Which of the crystals that contain niobium has the volume per atom I was after

Which of 9 crystals that contain niobium has a volume per atom of 10.71 Å³, within 0.20 Å³? I worked through them one at a time with r2SCAN calculations in the unnamed plane-wave code. These are the candidates and their mean atomic mass, which I already had.

```json
[
  {"candidate": "NbCuPtRu", "structure": "P4mm", "mean atomic mass (u)": 113},
  {"candidate": "NaNbO3", "structure": "R-3", "mean atomic mass (u)": 33},
  {"candidate": "Nb2PtSi2", "structure": "Immm", "mean atomic mass (u)": 87},
  {"candidate": "TaNbRuW", "structure": "F-43m", "mean atomic mass (u)": 140},
  {"candidate": "TiTa2Nb2N5", "structure": "I4/mmm", "mean atomic mass (u)": 67},
  {"candidate": "TaNbN2", "structure": "Pmma", "mean atomic mass (u)": 75},
  {"candidate": "TaNb5N6", "structure": "P-6m2", "mean atomic mass (u)": 61},
  {"candidate": "Ti2NbCN2", "structure": "I4/mmm", "mean atomic mass (u)": 38},
  {"candidate": "Zr3NbN4", "structure": "P4/mmm", "mean atomic mass (u)": 53}
]
```

Among crystals that contain niobium, a higher mean atomic mass has mostly gone with a larger volume per atom in earlier results. I relied on that when picking candidates.

The first candidate is TiTa2Nb2N5, and its volume per atom comes out as 10.47 Å³. To bring the value up, TaNbN2 is chosen for its higher mean atomic mass (75 u). Result: 10.62 Å³. That matches 10.71 Å³, so this is the crystal I was after, found in two runs.